**Picking one of the crystals of space group Cc that contain oxygen by its density**

We have 15 crystals of space group Cc that contain oxygen to choose from. We want one with a density of 3.079 g/cm³, give or take 0.100 g/cm³. Each candidate is calculated in turn with PBE in VASP 6.6.1.

The mean atomic mass is already known for every candidate. Here it is:

```
candidate  mean atomic mass (u)
GeSnO4                       43
YNbMn2O6                     39
GaCuSiO4                     32
SiGeN2O                      29
Mg2VAlO6                     22
MgZn3O4                      36
Cu2SnO3                      49
YMg2VO6                      28
NbVO5                        32
Hf2N2O                       80
YNbZn2O6                     41
BiPO5                        46
SiGe3O8                      31
Mg2TiGeO6                    27
HfSiN2O                      50
```

We can lean on earlier results for crystals of space group Cc that contain oxygen. In those, crystals with a higher mean atomic mass mostly had a higher density. The choice follows this trend. We start with Hf2N2O. The result is 10.512 g/cm³. That is too high. So next we pick a crystal with a lower mean atomic mass: Mg2TiGeO6, at 27 u. It gives 3.524 g/cm³. A linear estimate through the last two points gives a mean atomic mass of about 24 u. Among the remaining crystals, Mg2VAlO6 is nearest (22 u). We get 3.151 g/cm³. It meets the target within the tolerance. We have found our crystal.